# Distance to the site's neighbours of ZnSnAs2 (R3m) as a function of share of As replaced by Se

Target: a distance to the site's neighbours of 2.674 Å for ZnSnAs2 (R3m), to within 0.008 Å. Variable: share of As replaced by Se. Calculations: PBE, CP2K 2026.2. Calculations are available only at 0, 7.14, 12.5 and 25 %.

An initial calculation at 0 % gives 2.516 Å. The value from the first run, taken at the outermost setting, was too low. This left one side of the range open, and 12.5 % was tried next, with the result 2.642 Å.

A further step in the same direction, to 25 %, gives 2.673 Å. At 25 %, with 2.673 Å, the target of 2.674 Å is met after three runs.

Runs are tabulated below in the sequence in which they were performed.

```
share replaced (%)	mean distance to neighbours (Å)
0	2.516
12.5	2.642
25	2.673
```